**Finding the biaxial strain in the (0001) plane that gives BN (P6_3/mmc) a chosen mean nearest-neighbour distance**

For BN (P6_3/mmc), I searched for the biaxial strain in the (0001) plane that gives a mean nearest-neighbour distance of 1.436 Å within 0.002 Å, using calculations with GFN1-xTB in tblite 0.8.0. I could only run the calculations at -0.75, 0, +0.75 and +1.5 %.

My first run, at 0 %, gave 1.446 Å. Because stretching a crystal usually moves its atoms apart, and my value was too high, I tried -0.75 % next and obtained 1.435 Å. Since this lies within the tolerance, I took it as the final result and stopped. Between the runs, the value should pass exactly 1.436 Å at about -0.682 %, according to an interpolation.